Which of 14 crystals that contain lanthanum has a shear modulus of 28.92 GPa, to within 1.00 GPa? Each candidate is calculated in turn with PET-OMAD-S in UPET 0.3.1.

For reference, the table below lists the volume per atom of every candidate from previous calculations.

| candidate | volume per atom (Å³) |
|---|---|
| LaSc6GaN8 (C2/m) | 11.89 |
| BaLaAl8 (Cmmm) | 21.72 |
| La4As3P (Pm-3m) | 28.50 |
| CaLaSn6 (P4/mmm) | 26.16 |
| La4P3N (Pm-3m) | 25.03 |
| La2S3 (P-3m1) | 26.09 |
| LiLa3 (Cu3Au type) | 30.82 |
| La2ScGa9 (P-3m1) | 19.75 |
| K3LaY2Te6 (C2/m) | 35.38 |
| La2Cu2SnPb (P-6m2) | 24.10 |
| La2SiGe (Amm2) | 25.66 |
| LaLuV2O8 (I-4m2) | 14.21 |
| LaPb3S4 (Pm-3m) | 25.69 |
| Sr6Ca5La3 (Pm) | 43.26 |

Among crystals that contain lanthanum, a larger volume per atom has mostly gone with a lower shear modulus in earlier results. The search uses this to pick the next candidate. Starting with CaLaSn6, the result is 18.75 GPa. The value is below the target. The next candidate has a smaller volume per atom: La2Cu2SnPb, at 24.10 Å³, which gives 31.68 GPa. On a linear estimate, the target corresponds to a volume per atom near 24.54 Å³. Among the remaining crystals La4P3N is closest, at 25.03 Å³, and its result is 29.12 GPa. This crystal is therefore the one that was looked for, and no further candidates need checking.